The aim is to find, among 10 point defects in crystals that contain nitrogen, a crystal whose defect formation energy is 1.073 eV to within 0.200 eV. Candidates are calculated one after another using PBE+D3(BJ) in VASP. Earlier calculations provide the maximum shift of a host atom for every candidate, as given in the following table.

```
candidate  crystal structure                                                                     defect  max. shift of a host atom (Å)
TiIN                    Pmmn                                                N vacancy, cell of 23 atoms                          0.366
AlB5P3N3                  Cm                                  N vacancy (site 2 of 3), cell of 35 atoms                          0.670
ZrBrN                   Pmmn                                                N vacancy, cell of 23 atoms                          0.119
Sc3Se3N                P-62m                                        Sc-on-Se antisite, cell of 28 atoms                          2.019
CuC2S2N2                 P-1                                               Cu vacancy, cell of 27 atoms                          0.342
ZrNCl                   R-3m                                               Cl vacancy, cell of 23 atoms                          0.104
AlBPN                  P-6m2                                                P vacancy, cell of 47 atoms                          0.307
Ti2BrN2Cl                R3m                                         N-on-Cl antisite, cell of 24 atoms                          0.261
Zn2NCl                  P3m1  Cl interstitial, +2% biaxial strain in the (0001) plane, cell of 37 atoms                          2.284
AlBN2                     Cm                                  B vacancy (site 1 of 3), cell of 35 atoms                          0.309
```

For point defects in crystals that contain nitrogen, previous results indicate that the defect formation energy is mostly lower where the maximum shift of a host atom is larger. The choice of candidates is guided accordingly.

Calculation begins with the N vacancy in ZrBrN, which gives 3.751 eV. The result is too high, so a crystal with a larger maximum shift of a host atom is taken next: the N vacancy in AlB5P3N3, with a maximum shift of a host atom of 0.670 Å. It gives 3.359 eV. The last value being too high, the Sc-on-Se antisite in Sc3Se3N follows, with a larger maximum shift of a host atom of 2.019 Å. It returns 1.444 eV. On a linear estimate from the last two results, a maximum shift of a host atom of roughly 2.280 Å is required. The nearest remaining candidate is the Cl interstitial in Zn2NCl, at 2.284 Å, which yields 0.532 eV. Result: no crystal found. Judging by the results so far and the rule that guided the search, the maximum shift of a host atom of the sought crystal is expected to lie between 2.019 Å and 2.284 Å. No untried candidate lies in this interval. The closest result was 1.444 eV, for the Sc-on-Se antisite in Sc3Se3N.